We look for the share of P replaced by Sb at which InP (zinc blende) has a maximum zone-centre vibration frequency of 275 cm⁻¹. A deviation of up to 6 cm⁻¹ is accepted. Each run is a PET-MAD-S 1.6 calculation with UPET. Runs are only possible at 0, 25, 50, 75 and 100 %.

The search begins at 50 %, with a result of 285 cm⁻¹. Too high so far. We do not yet know which way to move, so we test 0 %. This gives 311 cm⁻¹. A straight line through the last two runs reaches the target at about 69 %. The nearest available setting is 75 %, which gives 271 cm⁻¹. This matches 275 cm⁻¹ within the tolerance. No further runs are needed.